The question addressed here is which biaxial strain in the (001) plane gives ZrTiPb2O6 (Amm2) a minimum direct gap of 2.583 eV, to within 0.009 eV. Runs are carried out with PBEsol in GPAW. Runs may be carried out at 0, +1.5, +3 and +4.5 %, and at no other settings.

The search begins at +3 %, where the value is 2.602 eV.

This is above the target, and a single run does not show which way to move, so a second run is made at +1.5 %. It gives 2.657 eV.

Reversing direction after a step the wrong way, a run at +4.5 % gives 2.555 eV.

The target of 2.583 eV falls between the results for +3 % and +4.5 %, two neighbouring settings, and outside the tolerance of both. The search therefore closes with no setting found. The nearest result is 2.602 eV, from +3 %, and a straight-line estimate places the target at about +3.6 %.